This search looks for a crystal with an electron affinity of 4.5 eV, within 0.2 eV, among 11 films that contain oxygen. Each candidate is calculated separately with SCAN as implemented in VASP. Geometries were taken from a prior relaxation with PBE. The table below lists the band gap of each candidate, taken from earlier calculations.

```json
[
  {"candidate": "ZrO2(001)", "crystal structure": "I4_1/amd", "film": "13.5 Å", "band gap (eV)": 3.574},
  {"candidate": "LaLu2ScO6(11-20)", "crystal structure": "–", "film": "8 Å, Sc at the surface", "band gap (eV)": 3.163},
  {"candidate": "Cs6IClO2(11-20)", "crystal structure": "P-6m2", "film": "8.1 Å", "band gap (eV)": 1.771},
  {"candidate": "TiSiO4(010)", "crystal structure": "Cmmm", "film": "15.9 Å", "band gap (eV)": 1.254},
  {"candidate": "SnO2(0001)", "crystal structure": "P3_221", "film": "6.4 Å", "band gap (eV)": 1.722},
  {"candidate": "Ga3InO6(100)", "crystal structure": "–", "film": "12 Å, In at the surface", "band gap (eV)": 2.459},
  {"candidate": "TiO2(001)", "crystal structure": "Pbcn", "film": "9.9 Å", "band gap (eV)": 2.895},
  {"candidate": "CaWO4(001)", "crystal structure": "I4_1/a", "film": "5.8 Å", "band gap (eV)": 4.643},
  {"candidate": "Mg2ZnCdO4(11-20)", "crystal structure": "P3m1", "film": "5.1 Å", "band gap (eV)": 1.955},
  {"candidate": "Si5Se2O8(001)", "crystal structure": "–", "film": "9 Å, Se at the surface", "band gap (eV)": 2.788},
  {"candidate": "ZrHfO4(100)", "crystal structure": "I-4m2", "film": "8.1 Å", "band gap (eV)": 4.398}
]
```

For films that contain oxygen, earlier results indicate that the electron affinity is mostly smaller where the band gap is larger. This trend is used to select the next candidate.

CaWO4(001) is calculated first. Its electron affinity is 3.3 eV.

This is below the target, so a crystal with a smaller band gap is taken next: ZrO2(001), with a band gap of 3.574 eV. It gives 2.6 eV.

The result for ZrO2(001) moved away from the target, contrary to the rule of thumb, so the band gap alone does not determine the outcome. The search continues. With the value too low, the next choice is Ga3InO6(100), whose band gap of 2.459 eV is smaller. The calculation gives 4.6 eV.

The value is within the tolerance of the target, so this is the crystal that was looked for, and three runs were needed.